For BeCl2 (CdI2 type), a transverse strain of -0.189 % is targeted, with a tolerance of 0.040 %. The strain along [1-100] under uniaxial stress is varied, and each setting is calculated with PBE+D3(BJ) in GPAW 26.7.0. The calculations are available only at the following settings: -1.6, -0.8, +0.8 and +1.6 %.

A first calculation is made at -0.8 %. It yields 0.229 %. The value obtained so far was too high. It is known that a crystal that is stretched in one direction usually shrinks across it. The next run therefore used +0.8 %, on the side this points to. It gave -0.212 %.

With this result, the target of -0.189 % is met within the tolerance. The search is complete. An interpolation between the runs places the exact value of -0.189 % at about +0.717 %.